# Selection by effective electron mass within a set of crystals of space group R3m

To determine which of 11 crystals of space group R3m has an effective electron mass of 0.34 mₑ (tolerance 0.02 mₑ), successive vdW-DF-C09 calculations were performed in SIESTA, one candidate at a time.

Earlier calculations provide the minimum direct gap of each candidate. These are collected in the following table.

| candidate | minimum direct gap (eV) |
|---|---|
| NaCNO | 4.611 |
| LiSbSO | 1.996 |
| Ge2Bi2Te4S | 0.758 |
| WS2 | 1.966 |
| Ge2Sb2Te4S | 0.524 |
| Ga7As3P4 | 0.866 |
| Ge2As2Te4S | 0.521 |
| AlGa4P5 | 1.690 |
| ZnSiN2 | 0.710 |
| Al7As3P4 | 2.052 |
| GeBi2Te2Se2 | 0.538 |

The selection relied on a trend seen in earlier results for crystals of space group R3m, in which a larger minimum direct gap usually accompanies a larger effective electron mass.

1. The initial candidate was Ge2As2Te4S, whose effective electron mass came out at 0.17 mₑ.
2. With the result below the target, the search moved to AlGa4P5, whose minimum direct gap is larger at 1.690 eV, and obtained 0.34 mₑ.

This crystal thus satisfies the target of 0.34 mₑ and concludes the search.